Objective: find the strain along [0001] under uniaxial stress at which the uniaxial stress of ZrN (NiAs type) reaches -3.658 GPa, within 0.400 GPa. Method: SevenNet-l3i5 calculations in SevenNet. The accessible settings are limited to -1, -0.5, +0.5 and +1 %.

Run 1 at -0.5 %: -1.951 GPa. Value so far: too high. Known behaviour: more stretching needs more tensile stress. Next setting: -1 %, result -3.934 GPa. This is within tolerance of the target, and the search ends.